We search for the biaxial strain in the (100) plane that brings the minimum direct gap of Sr2ZrSnO6 (I4/m) to 6.24 eV within 0.01 eV, using HSE06@PBE in GPAW. We take the crystal structures as relaxed with PBEsol and do not relax them again. Runs are available at -2.4, -1.6, -0.8 and 0 % and at no other setting.

At 0 %, the first calculation yields 6.04 eV. Because the first run sits at an extreme setting and falls short of the target, every remaining candidate lies on one side of it. The next run uses -0.8 % and yields 6.14 eV. From the last two runs, a linear estimate puts the target at about -1.60 %. The run at -1.6 %, the nearest available setting, returns 6.24 eV. The value is close enough to the target, so the search concludes after three runs.